Goal: find the biaxial strain in the (010) plane that brings the volume per atom of Cu2SiS3 (Cmc2_1) to 18.12 Å³, give or take 0.02 Å³. Method: PET-OMat-S, code: UPET. Runs are possible only at 0, +0.75, +1.5 and +2.25 %.

Starting point: 0 %, which gives 17.81 Å³. The value so far is too low. Since stretching a crystal usually gives it more volume, the next setting to try is +1.5 %, which gives 18.13 Å³. That meets the target of 18.12 Å³ within the tolerance, so no further runs are needed. The setting that would give exactly 18.12 Å³ lies, by interpolation, near +1.453 %.